Screening crystals with the Heusler structure for a target elastic constant C12

We search 9 crystals with the Heusler structure for an elastic constant C12 of 104.41 GPa. The tolerance is 4.00 GPa. Candidates are calculated one after the other with r2SCAN in GPAW. The table lists the mean nearest-neighbour distance of each candidate, taken from earlier calculations.

| candidate | mean nearest-neighbour distance (Å) |
|---|---|
| LiPd2Pb | 2.7910 |
| LiSc2Rh | 2.8391 |
| LiGa2Au | 2.7399 |
| CsNa2Sb | 3.4949 |
| MnAu2Sn | 2.8990 |
| MnGaCo2 | 2.4651 |
| Cs2BrCl | 3.6708 |
| LiCo2Si | 2.3529 |
| NaLi2As | 2.7770 |

Earlier results for crystals with the Heusler structure show that a larger mean nearest-neighbour distance mostly goes with a lower elastic constant C12. This guides the choice.

A first calculation, for LiCo2Si, gives 115.01 GPa.

Too high, so a crystal with a larger mean nearest-neighbour distance is tried: MnGaCo2, at 2.4651 Å, which gives 157.06 GPa.

MnGaCo2 breaks the rule of thumb. Its result lies further from the target. Other factors besides mean nearest-neighbour distance matter. The search continues. Since the value is too high, we try MnAu2Sn. Its mean nearest-neighbour distance of 2.8990 Å is larger. The result is 105.02 GPa.

This crystal matches the target of 104.41 GPa. No further candidates are needed.